## Search over biaxial strain in the (100) plane for a prescribed in-plane stress in Al2InN3 (Cm)

Calculations with PET-OMat-S+D3(BJ) in UPET were used to find the biaxial strain in the (100) plane that brings the in-plane stress of Al2InN3 (Cm) to 2.44 GPa within 0.50 GPa. Calculations are available only at -1.6, -0.8, +0.8 and +1.6 %.

At −1.6 %, the first calculation yields −5.20 GPa.

The value obtained so far is too low, and more stretching needs more tensile stress. The search therefore moved to +0.8 %, where the result is 2.51 GPa.

This meets the target within the tolerance, so the search terminates.